## Selecting among crystals of space group P4/mmm by entropy at 298 K

This search covered 11 crystals of space group P4/mmm and sought an entropy at 298 K of 13.32 J/(K·mol of atoms), within 1.00 J/(K·mol of atoms). Each candidate was calculated individually with PBEsol using Quantum ESPRESSO. For each candidate, the mean nearest-neighbour distance had been obtained in earlier calculations. These values are shown below.

```
candidate,mean nearest-neighbour distance (Å)
LaScAs2,2.8968
Li4SeS,2.4929
SnPbTe2,3.1756
ZrTaC2,2.2675
Ti2CN,2.1224
MgZnO2,2.1184
Mg2SeS,2.6588
Mg4SiGe,2.7430
SrLa,3.7537
TiRu2Si,2.5709
Y2SeS,2.7885
```

Previous results on crystals of space group P4/mmm showed the mean nearest-neighbour distance and the entropy at 298 K mostly rising together, those with a larger mean nearest-neighbour distance having a higher entropy at 298 K. This guided the search. First, 22.47 J/(K·mol of atoms) was obtained for Li4SeS. Since the value exceeded the target, the next candidate was chosen with a smaller mean nearest-neighbour distance. The calculation for Ti2CN (2.1224 Å) yielded 13.10 J/(K·mol of atoms). This crystal was accordingly the one sought, and no further candidates were examined after two runs.